## Which of the crystals that contain gallium meets a set effective electron mass

Which of 10 crystals that contain gallium has an effective electron mass of 0.450 mₑ, within 0.020 mₑ? To answer this, r2SCAN calculations in GPAW 26.7.0 were run for one candidate at a time. Before these calculations, the structures were relaxed with PBE+D3(BJ).

The band gap of each candidate was known from earlier calculations and is listed below.

| candidate | structure | band gap (eV) |
|---|---|---|
| GaInSe2 | Cm | 0.810 |
| GaInS2 | P-6m2 | 1.453 |
| Ga2In2Se3S | P3m1 | 1.007 |
| Al3Ga5Te8 | P3m1 | 0.594 |
| LiGaBr4 | Cmmm | 1.510 |
| Ga3InSe4 | P3m1 | 1.069 |
| Ga4In4Se7S | P3m1 | 0.888 |
| GaInS2 | P6_3mc | 1.406 |
| Ga3InS4 | P3m1 | 1.684 |
| Ga4SeS3 | P3m1 | 1.715 |

For crystals that contain gallium, earlier results indicated that the effective electron mass was mostly larger when the band gap was larger. Candidates were picked on that basis.

The first candidate was Ga4In4Se7S, with a calculated effective electron mass of 0.122 mₑ.

Below target, so the search moved to a larger band gap: Ga3InS4 (1.684 eV) gave 0.548 mₑ.

Linear estimate of the band gap at the target: about 1.501 eV. Nearest remaining candidate: LiGaBr4 (1.510 eV). Result: 0.306 mₑ.

Search outcome: no match after three runs. Expected band gap of the wanted crystal, from the data and the search rule: 1.510 eV to 1.684 eV. Untried candidates in that range: none. Closest result: Ga3InS4, 0.548 mₑ.